We search 11 elemental crystals for a transverse speed of sound of 3.16 km/s, within 0.10 km/s. One candidate is calculated at a time, with LDA in SIESTA 5.4.2.

The table lists the volume per atom of each candidate from earlier calculations.

| candidate | structure | volume per atom (Å³) |
|---|---|---|
| Mg | hcp | 21.56 |
| Se | P3_121 | 23.55 |
| In | hcp | 24.74 |
| Tc | fcc | 13.93 |
| C | diamond | 5.57 |
| Ge | P6_3/mmc | 22.68 |
| Ge | Pm-3m | 19.10 |
| Te | C2/m | 31.41 |
| As | Pm-3m | 19.86 |
| Re | fcc | 14.38 |
| Mg | fcc | 21.65 |

The choice follows a trend seen in earlier results for elemental crystals. When the volume per atom is larger, the transverse speed of sound is mostly lower. First we calculate In. The transverse speed of sound is 0.61 km/s. This falls short. The next candidate, As, has a smaller volume per atom of 19.86 Å³. Its result is 2.57 km/s. A linear estimate from the last two results gives a volume per atom of about 18.39 Å³. The closest remaining candidate is Ge (Pm-3m), at 19.10 Å³. The result is 2.01 km/s. The result for Ge (Pm-3m) does not follow the rule of thumb. So volume per atom does not explain everything. The search continues. The next candidate, Re, has a smaller volume per atom of 14.38 Å³, since the last result was too low. It gives 3.10 km/s. The search is complete. This is the crystal it was looking for.